# The mean nearest-neighbour distance of MoN (NiAs type) as a function of biaxial strain in the (10-10) plane: locating a target value

We want to find the biaxial strain in the (10-10) plane at which MoN (NiAs type) has a mean nearest-neighbour distance of 2.193 Å, to within 0.001 Å. The calculations are done with SevenNet-l3i5 in SevenNet. For this question, only the settings 0, +0.75, +1.5 and +2.25 % are open to us in the runs.

At +0.75 %, the first calculation gives 2.190 Å.

Known from physics: stretching a crystal usually moves its atoms apart. With the current value too low, the search moves to +2.25 % and obtains 2.196 Å.

From a linear estimate through the two most recent runs, the target should lie at about +1.50 %. The next run is at +1.5 %, the nearest available setting, and gives 2.193 Å.

The target is reached within the tolerance after three runs, and the search is complete.